# Screening crystals of space group Cm that contain oxygen for a specified minimum direct gap

To find which of 14 crystals of space group Cm that contain oxygen reaches a minimum direct gap of 5.52 eV within 0.20 eV, the minimum direct gap is calculated for one candidate after another with PBE0@PBE in GPAW. Structure relaxation was done separately, with r2SCAN, before these calculations.

For all candidates, the mean atomic mass is known beforehand:

```
candidate     mean atomic mass (u)
MgHg7O8                         97
CdSnO3                          56
WSnO5                           55
KPTeH2O3                        31
Hf2Si2SO7                       46
MgZnO2                          30
Si2Sn2SO7                       36
KPH2SeO3                        25
MgZn7O8                         38
Al2SiGeO7                       24
Mg2In2CdSiO8                    39
MgCd7O8                         59
BaZr2PbO6                       62
KPH2SO3                         19
```

In earlier results for crystals of space group Cm that contain oxygen, the minimum direct gap is mostly smaller when the mean atomic mass is higher. This is used to choose the next candidate.

First calculated: MgZnO2, at 4.39 eV. To bring the value up, KPH2SO3 is taken next, with a lower mean atomic mass of 19 u. It gives 6.83 eV. Joining the last two results by a straight line, the target corresponds to a mean atomic mass near 25 u. Next is KPH2SeO3, at 25 u, giving 5.99 eV. The search stops here with no match. For the mean atomic mass, the results so far and the search rule give a range of 25 u to 30 u, which contains no untried candidate. In total, three runs were made, and the closest was KPH2SeO3 with 5.99 eV.